The question was which of 14 crystals of four elements had a transverse speed of sound of 5.074 km/s, within 0.090 km/s. We calculated the transverse speed of sound one candidate at a time, with PET-MAD-S 1.6 in UPET 0.3.1. We started from earlier results. The table gives the volume per atom for each candidate.

```json
[
  {"candidate": "Hf2TiCN2", "structure": "Pm", "volume per atom (Å³)": 11.26},
  {"candidate": "Zr2MoCN2", "structure": "P3m1", "volume per atom (Å³)": 11.69},
  {"candidate": "Al3GaSb2As2", "structure": "P3m1", "volume per atom (Å³)": 26.09},
  {"candidate": "B3AsPN", "structure": "P3m1", "volume per atom (Å³)": 10.46},
  {"candidate": "CoCuSeO", "structure": "R3m", "volume per atom (Å³)": 13.94},
  {"candidate": "Zn2HgTe2S", "structure": "P3m1", "volume per atom (Å³)": 27.69},
  {"candidate": "Zr2HfMoF12", "structure": "R-3m", "volume per atom (Å³)": 17.96},
  {"candidate": "TaNb3Bi2As2", "structure": "Cm", "volume per atom (Å³)": 20.10},
  {"candidate": "YScInN3", "structure": "Imm2", "volume per atom (Å³)": 12.89},
  {"candidate": "ZrHf2NbN4", "structure": "Cmmm", "volume per atom (Å³)": 11.56},
  {"candidate": "CaMgBiF", "structure": "P4/nmm", "volume per atom (Å³)": 22.34},
  {"candidate": "Rb2Na2Se3S3", "structure": "Cm", "volume per atom (Å³)": 28.48},
  {"candidate": "Zn2Cd3Se2S3", "structure": "Cm", "volume per atom (Å³)": 24.10},
  {"candidate": "ZrTa4W3C8", "structure": "R3m", "volume per atom (Å³)": 11.05}
]
```

The choice followed earlier results for crystals of four elements. In these, the transverse speed of sound was mostly lower where the volume per atom was larger. The search began with Zn2Cd3Se2S3, which gave 2.064 km/s. The result was below the target. We chose B3AsPN, whose volume per atom was smaller at 10.46 Å³. It gave 5.043 km/s. This was the crystal we were looking for. The search stopped.